Which of these 13 films with (111) faces has an electron affinity of 4.739 eV, within 0.100 eV? To answer that, the candidates were calculated one at a time with LDA in GPAW 26.7.0.

Earlier calculations give the band gap for every candidate, listed here:

```json
[
  {"candidate": "Ag2O(111)", "crystal structure": "–", "film": "8 Å, O at the surface", "band gap (eV)": 0.62},
  {"candidate": "Si(111)", "crystal structure": "diamond", "film": "6.3 Å, H-capped", "band gap (eV)": 1.29},
  {"candidate": "Cs2SnCl6(111)", "crystal structure": "Fm-3m", "film": "5.8 Å", "band gap (eV)": 2.82},
  {"candidate": "K2Se(111)", "crystal structure": "antifluorite", "film": "17.2 Å", "band gap (eV)": 2.05},
  {"candidate": "Cs2GeCl6(111)", "crystal structure": "Fm-3m", "film": "22.8 Å", "band gap (eV)": 1.94},
  {"candidate": "SnF2(111)", "crystal structure": "fluorite", "film": "16.7 Å", "band gap (eV)": 3.01},
  {"candidate": "Cs2TeCl6(111)", "crystal structure": "Fm-3m", "film": "17.4 Å", "band gap (eV)": 2.39},
  {"candidate": "CsLiGeCl6(111)", "crystal structure": "–", "film": "11 Å, Li at the surface", "band gap (eV)": 1.74},
  {"candidate": "Ag6SO2(111)", "crystal structure": "–", "film": "8 Å, S at the surface", "band gap (eV)": 1.00},
  {"candidate": "CaF2(111)", "crystal structure": "fluorite", "film": "9.2 Å", "band gap (eV)": 6.88},
  {"candidate": "K2S(111)", "crystal structure": "antifluorite", "film": "16.6 Å", "band gap (eV)": 2.19},
  {"candidate": "C(111)", "crystal structure": "diamond", "film": "14.4 Å, H-capped", "band gap (eV)": 2.76},
  {"candidate": "Ag6SeO2(111)", "crystal structure": "–", "film": "8 Å, Se at the surface", "band gap (eV)": 0.96}
]
```

For films with (111) faces, earlier results suggest a trend: the band gap and the electron affinity tend to move in opposite directions, so those with a larger band gap mostly have a smaller electron affinity. This guides which one to pick.

The search begins with CaF2(111). Its electron affinity is 1.520 eV.

Too low, so the next choice is a crystal whose band gap is smaller. That is SnF2(111), at 3.01 eV, and it comes out at 2.600 eV.

Since the value falls short, the next candidate is Ag6SeO2(111), whose band gap of 0.96 eV is smaller. The result is 4.490 eV.

The last two results, joined by a straight line, reach the target at a band gap near 0.69 eV. Ag2O(111) is the nearest remaining candidate, at 0.62 eV, and comes out at 4.776 eV.

That is close enough to 4.739 eV, so the search stops with this crystal.